Which biaxial strain in the (001) plane gives Ga3AlN4 (Pm) a density of 5.452 g/cm³, to within 0.010 g/cm³? Runs with PBEsol in VASP settle the question. You can run the calculation only at -1, 0, +1 and +2 %.

At -1 %, the first calculation yields 5.520 g/cm³. So far the result is too high. We know that stretching a crystal usually lowers its density. This tells us which side to search, and the next run uses +1 %, which gives 5.371 g/cm³.

Drawing a straight line through the last two results puts the target near -0.1 %. The run at 0 %, the nearest setting, gives 5.446 g/cm³. With this result the search is complete.